### Matching a target longitudinal speed of sound within crystals that contain cadmium

Which of these 13 crystals that contain cadmium has a longitudinal speed of sound of 3.243 km/s, within 0.080 km/s? I answered this with PBE calculations in GPAW, one candidate after another.

I list the volume per atom of each candidate here, as known from earlier calculations.

```
candidate         structure  volume per atom (Å³)
Cd3TeSeS               P3m1                  30.3
CdO               rock salt                  13.5
HgCdTe2               P-4m2                  36.3
CdTe                 P3_121                  31.9
Li6CdCl8              Fm-3m                  19.0
CdHgS2                P-4m2                  26.5
CdTe              rock salt                  28.5
Li2LaCd             Heusler                  23.4
ZrCdCu2             Heusler                  16.4
CdPb2As2             Cmc2_1                  28.6
MgZn2CdO4              P3m1                  13.3
KCdF3      cubic perovskite                  17.7
Cd2HgSeS2              P3m1                  27.5
```

The choice is guided by earlier results for crystals that contain cadmium, where a larger volume per atom has mostly come with a lower longitudinal speed of sound.

The first run, on Cd2HgSeS2, gives 3.529 km/s. To bring the value down I go to a larger volume per atom: CdPb2As2 at 28.6 Å³ gives 2.599 km/s. Too low, so I move to a smaller volume per atom and pick CdTe (rock salt) (28.5 Å³). The result is 3.222 km/s. I stopped here, since this crystal fits the target of 3.243 km/s.